# Selecting among crystals that contain tantalum by elastic constant C13

The goal is an elastic constant C13 of 25 GPa, within 6 GPa, and the candidates are 11 crystals that contain tantalum. Calculations with LDA in the unnamed code are done for one candidate at a time.

From earlier calculations, the volume per atom is already known for each candidate. The values are as follows.

| candidate | structure | volume per atom (Å³) |
|---|---|---|
| TaPbS2 | P6_3/mmc | 20.76 |
| Na2Li2Ta3NbO12 | R3 | 10.93 |
| Na2Li2TaNb3O12 | R3 | 10.94 |
| Cs2RbTaS8 | I-42m | 26.52 |
| Ta2VN3 | R32 | 9.75 |
| Rb2TaNbO6 | P4/mmm | 12.72 |
| Ta2WN3 | R32 | 10.23 |
| YTaC2 | R-3m | 12.59 |
| Rb3TaO8 | I-42m | 15.30 |
| TaGeC2 | P6_3mc | 12.83 |
| NaTaNbCuO6 | R3 | 10.96 |

For crystals that contain tantalum, earlier results indicate that the elastic constant C13 is mostly lower where the volume per atom is larger. The choice of candidates follows this trend.

The first candidate is Cs2RbTaS8, and its elastic constant C13 comes out at 10 GPa. Since the value is too low, the next choice is TaPbS2, with a smaller volume per atom of 20.76 Å³. The result is 28 GPa. This crystal meets the requirement, and the search ends here.